Which of 13 crystals that contain cadmium has an effective electron mass of 0.169 mₑ, within 0.006 mₑ? We calculate the effective electron mass for one candidate at a time, with r2SCAN in VASP.

Earlier calculations give the following minimum direct gap for the candidates:

```
candidate,minimum direct gap (eV)
AlCdAgTe3 (Cm),0.9
Zn3Cd2SeS4 (R3m),1.7
Cd5HgSe3S3 (P3m1),0.7
Mg2CdN2 (P-3m1),1.3
Cd5Se4S (Imm2),1.1
Zn2CdHgTe4 (Cm),0.8
Cd3Se2S (Cm),1.2
ZnCd3Se4 (Pm),1.2
CdS (zinc blende),1.5
Al2CdS4 (I-4),3.5
Cd4SiGeO8 (P2/m),1.4
InCdS2Cl (P2/m),1.2
MgBeCd2S4 (P3m1),2.2
```

Among crystals that contain cadmium, a larger minimum direct gap has mostly gone with a larger effective electron mass in earlier results, and the choice follows this.

Starting with Zn2CdHgTe4, we obtain an effective electron mass of 0.073 mₑ. Since the value is too low, we pick Zn3Cd2SeS4, whose minimum direct gap is larger at 1.7 eV. The result is 0.167 mₑ. That matches the target of 0.169 mₑ, so this crystal is the one sought. The search ends after two runs.